Finding the pressure that gives ZnO (zinc blende) a chosen maximum zone-centre phonon frequency without LO shift

For ZnO (zinc blende), the maximum zone-centre phonon frequency without LO shift is to be brought to 411.5 cm⁻¹ within 2.0 cm⁻¹ by choosing the pressure. Runs use PET-OMAD-S in UPET 0.3.1. No setting other than 0, 1.5, 3 and 6 GPa can be run.

Starting at 0 GPa, the value comes out at 380.2 cm⁻¹. The first run used the setting at one end of the range, and its value was too low. Only settings on one side remain, so 1.5 GPa is next. It gives 388.5 cm⁻¹. The last two runs, joined by a straight line, point to about 5.7 GPa. The run is made at 6 GPa, the nearest setting, and gives 411.8 cm⁻¹. The result is within the tolerance. The search is complete after three runs.